Problem: at which biaxial strain in the (001) plane does the density of Al6As5P (Pm) reach 3.668 g/cm³, within 0.010 g/cm³? We answer this with calculations using r2SCAN in VASP 6.6.1. Runs are possible only at the settings -4.5, -3, -1.5 and 0 %.

The first run is at 0 %. It gives 3.498 g/cm³. The value so far is too low. We know that stretching a crystal usually lowers its density. This tells us which side to search. The next setting is −1.5 %, and it gives 3.579 g/cm³. The linear estimate is −3.1 %. Of the available settings, −3 % is nearest. It yields 3.662 g/cm³. The value matches the target within the tolerance. The search is complete after three runs.